# Screening crystals of space group Pm that contain selenium for a target density

Among 8 crystals of space group Pm that contain selenium, we seek one with a density of 5.962 g/cm³ ± 0.070 g/cm³, computing candidates in turn with PBE using GPAW.

The mean atomic mass, already known, is listed for each candidate:

```
candidate,mean atomic mass (u)
Li2Sb2Se3S,65.80
Zn2Cd2Se3S,78.07
Zn8Te3Se2S3,72.50
TaSbSe5,99.65
Al4TeSeS2,47.33
Ga4Te2SeS,80.64
Zn2Hg2SeS3,88.39
Cd2Hg2TeSeS2,112.09
```

Guided by earlier results, in which crystals of space group Pm that contain selenium with a higher mean atomic mass mostly show a higher density, the search proceeds accordingly.

1. For Li2Sb2Se3S, the first candidate, the density is 4.536 g/cm³.
2. Too low. A higher mean atomic mass is needed, so Zn2Hg2SeS3 (mean atomic mass 88.39 u) is calculated, giving 6.050 g/cm³.
3. Linear estimation suggests a mean atomic mass of about 87.08 u. Among those left, Ga4Te2SeS (80.64 u) is closest, with a result of 4.549 g/cm³.

The search ends without a match. The results so far and the guiding rule place the wanted mean atomic mass between 80.64 u and 88.39 u, but no untried candidate falls in this interval. The closest result is that of Zn2Hg2SeS3, at 6.050 g/cm³.